### Search among crystals of space group I4mm for a prescribed minimum optical phonon frequency

Among 15 crystals of space group I4mm, a crystal with a minimum optical phonon frequency of 180.0 cm⁻¹, within 4.0 cm⁻¹, was sought. The minimum optical phonon frequency was calculated for one candidate at a time with PET-MAD-S 1.6 in UPET 0.3.1.

For each candidate, the bulk modulus is available from earlier calculations and is given in the following table.

```json
[
  {"candidate": "Ba4BiSb", "bulk modulus (GPa)": 25},
  {"candidate": "Ti2VC2N", "bulk modulus (GPa)": 250},
  {"candidate": "SrAgSi3", "bulk modulus (GPa)": 73},
  {"candidate": "Hf2NbC2N", "bulk modulus (GPa)": 237},
  {"candidate": "YScInN3", "bulk modulus (GPa)": 176},
  {"candidate": "Ta2W2Mo", "bulk modulus (GPa)": 187},
  {"candidate": "Zr2Nb3C2N3", "bulk modulus (GPa)": 236},
  {"candidate": "TiTaNbC3", "bulk modulus (GPa)": 244},
  {"candidate": "Zr4Hf3C2N5", "bulk modulus (GPa)": 211},
  {"candidate": "AlGaInSb3", "bulk modulus (GPa)": 53},
  {"candidate": "AlGaInAs3", "bulk modulus (GPa)": 71},
  {"candidate": "LuScInN3", "bulk modulus (GPa)": 179},
  {"candidate": "ScAlGaN3", "bulk modulus (GPa)": 224},
  {"candidate": "HfTaNbN3", "bulk modulus (GPa)": 249},
  {"candidate": "Cd5TeSe2S2", "bulk modulus (GPa)": 57}
]
```

Among crystals of space group I4mm, a higher bulk modulus has mostly gone with a higher minimum optical phonon frequency in earlier results, and the selection was made accordingly.

Starting with ScAlGaN3, the minimum optical phonon frequency comes out as 146.2 cm⁻¹. This is below the target, so a crystal with a higher bulk modulus was chosen next: Ti2VC2N, whose bulk modulus is 250 GPa. It gives 177.8 cm⁻¹. With this result within the tolerance, the search is complete. It required two runs.